The target is a band gap of 4.54 eV, within 0.10 eV. The candidates are 10 films with (100) faces. Each is calculated in turn with PBE in VASP 6.6.1. The table gives the mean nearest-neighbour distance for each candidate. These values come from earlier calculations.

| candidate | crystal structure | film | mean nearest-neighbour distance (Å) |
|---|---|---|---|
| BaSrZrHfO6(100) | I-4 | 11.7 Å | 2.15 |
| CeNi2SiGe(100) | I4mm | 8.2 Å | 2.41 |
| Al3PN2(100) | Imm2 | 6.7 Å | 1.92 |
| Al4GaP5(100) | I-4m2 | 3.9 Å | 2.30 |
| SiO2(100) | P4_2/mnm | 10.6 Å | 1.75 |
| Ga6AsP5(100) | C2 | 17.6 Å | 2.38 |
| KLaTi2O6(100) | I-42m | 5.5 Å | 1.99 |
| LaNi2P2(100) | I4/mmm | 4.0 Å | 2.35 |
| TiAl2(100) | Cmmm | 11.8 Å | 2.75 |
| PdPtSiGe(100) | Pmn2_1 | 3.6 Å | 2.44 |

The choice rests on earlier results for films with (100) faces. There, a larger mean nearest-neighbour distance mostly comes with a smaller band gap. First candidate: Al3PN2(100), with a band gap of 2.11 eV. This is too low. So a crystal with a smaller mean nearest-neighbour distance comes next. That is SiO2(100), with a mean nearest-neighbour distance of 1.75 Å. It gives 4.55 eV. This crystal meets the target of 4.54 eV. The search stops here.